Take 12 films with (010) faces. We look for an electron affinity of 3.99 eV, with a tolerance of 0.10 eV. We calculate one crystal after another with PBE in CP2K 2026.2. The atoms were not relaxed in these runs. That step had been done before, with PBEsol. Earlier calculations already give the band gap for each candidate. The table shows them.

```
candidate         crystal structure              film  band gap (eV)
AlGa2N3(010)                   Imm2            14.2 Å           2.11
LaYO3(010)                     C2/m             3.8 Å           2.82
YSc3InN5(010)                  Imm2             6.9 Å           0.75
Sc2GeTe2Se2(010)               Imm2             5.7 Å           0.77
Li2HfO3(010)                   C2/c            13.4 Å           3.21
Si3Ge2Sn(010)                  Imm2   8.1 Å, H-capped           0.89
GeSnTeSe(010)                    Cm             8.4 Å           0.56
Si5Ge(010)                     Imm2  11.6 Å, H-capped           1.13
AlGa3As2P2(010)                  Cm             9.8 Å           0.86
Au2O3(010)                     Fdd2            12.8 Å           0.23
CaC2(010)                      C2/c             8.2 Å           2.05
KY2AgO4(010)                   C2/m             8.6 Å           2.49
```

For films with (010) faces, a larger band gap mostly goes with a smaller electron affinity. That is what earlier results show. So it guides which candidate we pick.

We start with AlGa2N3(010). The result is 3.73 eV. That is too low. So we want a crystal whose band gap is smaller. We take CaC2(010), with a band gap of 2.05 eV. It gives 3.29 eV. The rule of thumb fails for CaC2(010). Its result is further from the target. The band gap is only part of the picture. We fell short. So we pick Si5Ge(010), which has a smaller band gap of 1.13 eV. The result is 3.47 eV. Too low. We move to YSc3InN5(010), whose band gap is smaller at 0.75 eV. That gives 2.97 eV. That is a step back. YSc3InN5(010) moved away from the target, against the trend. So the band gap alone does not decide it. We fell short. So we pick Au2O3(010), which has a smaller band gap of 0.23 eV. The result is 6.31 eV. Fit a line through the two latest results. It suggests a band gap of roughly 0.59 eV. Among the rest, GeSnTeSe(010) is closest with 0.56 eV. That gives 3.93 eV. This is close enough to 3.99 eV. So this crystal is the one we wanted.